**Candidates among crystals that contain arsenic for a set minimum direct gap**

Among 10 crystals that contain arsenic, we look for one with a minimum direct gap of 1.515 eV ± 0.090 eV. Candidates are calculated one by one with evGW@r2SCAN in VASP. The calculations start from structures that had already been relaxed with r2SCAN. The mean atomic mass of each candidate is known in advance and given below.

```
candidate	mean atomic mass (u)
Ga6SbAsP4 (C222)	61.6
AlAs (zinc blende)	51.0
Al3As2N (I-4m2)	40.8
Ga3InAs4 (P-43m)	78.0
ZnAlAsSe (R3m)	61.6
Ag3AsS4 (I-42m)	65.8
Al3SbAs2 (I-4m2)	58.8
Al6SbAsP4 (C222)	40.2
K3AsS4 (I-42m)	40.1
AlAs (wurtzite)	51.0
```

Earlier calculations on crystals that contain arsenic show mean atomic masses and minimum direct gaps mostly moving in opposite directions: a higher mean atomic mass tends to come with a smaller minimum direct gap. The search relies on this.

1. The search starts with Al3As2N, which yields 1.309 eV.
2. To raise the value, the next choice has a lower mean atomic mass: K3AsS4, with 40.1 u, giving 5.512 eV.
3. The result lies above the target. A crystal with a higher mean atomic mass comes next, Al6SbAsP4 (40.2 u), and gives 2.062 eV.

No untried candidate has a mean atomic mass between 40.2 u and 40.8 u, which is where the results and the search rule place the wanted crystal. The search therefore stops here. Of all results, the one for Al3As2N came closest, with 1.309 eV.